Find the biaxial strain in the (0001) plane that brings the in-plane stress of NaBiS2 (R-3m) to -0.7 GPa within 0.2 GPa. Calculations use r2SCAN+D3(BJ) in GPAW 26.7.0. Calculations can only be run at the following settings: -1.6, -0.8, +0.8 and +1.6 %.

A first calculation at -1.6 % yields -1.7 GPa.

At present the value is too low. It is known that more stretching needs more tensile stress, so the search moves to -0.8 %. This gives -0.8 GPa.

The result agrees with the target of -0.7 GPa within the tolerance, so no further runs are needed.